Identifying, among point defects in crystals that contain nitrogen, a crystal with the required substitution energy

Calculations with Quantum ESPRESSO, using LDA, are performed candidate by candidate in order to find which of 13 point defects in crystals that contain nitrogen has a substitution energy of 1.8 eV, within 0.3 eV. Earlier calculations give the change in volume per atom of each candidate, as listed in the table below.

```
candidate,crystal structure,defect,change in volume (%)
GaInN2,P3m1,"Zn-doped, cell of 36 atoms",-1.70
ScAlN2,R-3m,"Zr-doped, +2% biaxial strain in the (0001) plane, cell of 32 atoms",0.43
Si3Ge3N8,Pm,"S-doped, cell of 28 atoms",0.55
HfNbCN,R3m,"Mo-doped, cell of 28 atoms",-0.91
Sc3InN4,Cmmm,"Hg-doped, cell of 32 atoms",0.67
Sc2Al2InN5,R3m,"Zn-doped, cell of 40 atoms",0.66
Nb4CN3,Cmm2,"H-doped, cell of 32 atoms",-0.17
GaN,Cmc2_1,"Al-doped, +1.2% biaxial strain in the (11-20) plane, cell of 32 atoms",-0.21
TaNb3CN3,P4mm,"W-doped, cell of 32 atoms",-0.32
YScN2,P3m1,"Zr-doped, cell of 36 atoms",-1.09
ZrTiN2,R-3m,"Hf-doped, cell of 28 atoms",-0.23
AlN,wurtzite,"As-doped, cell of 36 atoms",4.75
Sc3In2N5,Immm,"Sn-doped, cell of 30 atoms",0.68
```

Earlier results for point defects in crystals that contain nitrogen show that those with a larger change in volume per atom mostly have a higher substitution energy, and this guides the choice of candidate.

Starting with Zr-doped YScN2, one obtains a substitution energy of -0.9 eV. This is too low, so a crystal with a larger change in volume per atom is taken next: Sn-doped Sc3In2N5, whose change in volume per atom is 0.68 %. It gives 5.6 eV. A linear estimate places the target at a change in volume per atom of about -0.35 %, and the remaining candidate nearest to it is W-doped TaNb3CN3, whose change in volume per atom is -0.32 %. Its result is 2.0 eV. The target of 1.8 eV is matched to within the tolerance, and the search among the crystals stops here.